Using PBEsol in GPAW, we looked for the biaxial strain in the (0001) plane at which the volume per atom of Ru (hcp) comes to 13.44 Å³, allowing a deviation of 0.02 Å³. The available runs are restricted to 0, +0.75, +1.5 and +2.25 %, and intermediate settings were not computed.

At +2.25 %, the starting point, the result is 13.72 Å³. So far the result is too high. Because stretching a crystal usually gives it more volume, the search continued with +1.5 % and obtained 13.58 Å³. A straight line through the last two runs reaches the target at about +0.75 %. The nearest available setting is +0.75 %, which gives 13.44 Å³. This is within the tolerance, which ends the search after three runs.